### Exercise: setting the minimum direct gap of Ti2SnPb3O9 (Pm) by changing the biaxial strain in the (001) plane

We want to know at which biaxial strain in the (001) plane the minimum direct gap of Ti2SnPb3O9 (Pm) comes to 2.45 eV, allowing 0.01 eV either way. PBE+U calculations in SIESTA will tell us. The crystal structures had been relaxed with PBEsol before these calculations. The settings you can choose from are -2, -1, 0, +1 and +2 %, and nothing in between can be run.

We start at 0 % and get 2.53 eV.

We are above the target. To find out which direction helps, we run at −2 % as well, which gives 2.67 eV.

From a straight line through the last two points, the target should lie near +1.1 %. The closest setting we can use is +1 %, and there the result is 2.46 eV.

We are within the tolerance now, so the search stops here after three runs.